A target minimum direct gap among crystals of space group P1

Which of 11 crystals of space group P1 has a minimum direct gap of 1.023 eV, within 0.060 eV? We calculate the minimum direct gap for one candidate at a time, with PBE in Quantum ESPRESSO 7.5.

Earlier work gives us the formation energy for all candidates. The table collects them.

| candidate | formation energy (eV/atom) |
|---|---|
| SiGe3N4O2 | -0.7995 |
| Si2GeSn3Se12 | -0.2549 |
| Al3In5O12 | -1.9856 |
| Li3VTe4O12 | -1.4263 |
| WO3 | -2.1199 |
| ZrZn4Si2GeN8 | -0.6086 |
| Na7AgB4O10 | -1.9363 |
| TiSi2GeN4O2 | -1.3694 |
| Si2GeSn3S12 | -0.3412 |
| Si2GeSn3O12 | -1.7881 |
| ZrHfSi2O8 | -3.0355 |

Earlier data on crystals of space group P1 show a trend. Those with a higher formation energy mostly have a smaller minimum direct gap. We let this trend guide the search.

Candidate one is Na7AgB4O10. The calculation gives 2.733 eV. Too high. Si2GeSn3S12 has a higher formation energy, -0.3412 eV/atom. Its result is 1.552 eV. This is too high. So we pick a crystal with a higher formation energy: Si2GeSn3Se12, with -0.2549 eV/atom. It gives 1.033 eV. This is within the tolerance of the target, and the search stops after three runs.